The question here is which of 13 crystals that contain germanium has an elastic constant C11 of 209.44 GPa, within 8.00 GPa. We calculate the elastic constant C11 for one candidate at a time with r2SCAN in VASP. Here is the volume per atom of each candidate, taken from earlier calculations.

| candidate | volume per atom (Å³) |
|---|---|
| GeS (rock salt) | 19.606 |
| TaGe (zinc blende) | 24.653 |
| SiGe3 (P-4m2) | 22.121 |
| Ba6SiGeO2 (P4/mmm) | 30.919 |
| ZrHfSiGeO8 (I-4m2) | 11.250 |
| CuGePF (P4/mmm) | 14.621 |
| GeSn (P-3m1) | 29.012 |
| Cu2Ge (antifluorite) | 14.831 |
| RuGe2 (I4/mcm) | 15.528 |
| Sc2FeGe2Sn4 (I4/mmm) | 21.264 |
| Fe3Ge (Cu3Au type) | 12.313 |
| Ni2AgGe (Heusler) | 12.911 |
| GeSn (rock salt) | 23.596 |

In earlier results for crystals that contain germanium, the crystals with a lower elastic constant C11 were mostly the ones with a larger volume per atom, so we use the volume per atom to guide the search. We start with Cu2Ge, which gives 130.89 GPa. That is too low. The next candidate, ZrHfSiGeO8, has a smaller volume per atom (11.250 Å³) and gives 407.82 GPa. A linear estimate based on the last two results lands at a volume per atom of about 13.815 Å³. The nearest remaining candidate, CuGePF (14.621 Å³), gives 137.13 GPa. A straight line through the last two results puts the target at a volume per atom of about 13.720 Å³. Of the candidates left, Ni2AgGe comes nearest (12.911 Å³), and it gives 176.59 GPa. From the last two results, a straight line suggests a volume per atom of about 11.487 Å³. Among the remaining crystals, Fe3Ge with 12.313 Å³ is closest. It gives 213.41 GPa. So this crystal matches within the tolerance, and the search stops here.